The task is to find, among 8 crystals that contain aluminium, one with a bulk modulus of 69.05 GPa ± 7.00 GPa. Candidates are calculated one after another with MACE-MPA-0 in MACE 0.3.16.

The formation energy of each candidate is known from earlier calculations and is listed in the table below.

<table>
<tr><th>candidate</th><th>formation energy (eV/atom)</th></tr>
<tr><td>AlGa6Sb7 (Imm2)</td><td>−0.163</td></tr>
<tr><td>AlFeCo2 (Heusler)</td><td>−0.345</td></tr>
<tr><td>AlGa2BAs4 (Pm)</td><td>−0.154</td></tr>
<tr><td>Hf2AlSi2 (Immm)</td><td>−0.625</td></tr>
<tr><td>Al8Co3NiCu3Pt (Pmm2)</td><td>−0.505</td></tr>
<tr><td>AlGa3Sb3As (R3m)</td><td>−0.196</td></tr>
<tr><td>HfAl3 (Cu3Au type)</td><td>−0.379</td></tr>
<tr><td>Ta4Al3C6 (P6_3/mmc)</td><td>−0.408</td></tr>
</table>

In earlier results for crystals that contain aluminium, those with a higher formation energy mostly had a lower bulk modulus. This trend is used to decide which candidate to try next. The first candidate is Ta4Al3C6, with a bulk modulus of 269.54 GPa. Since the value is too high, the next crystal should have a higher formation energy. The choice is AlGa2BAs4, at −0.154 eV/atom, and it yields 69.86 GPa. This value satisfies the tolerance, and the search among the crystals stops with this one.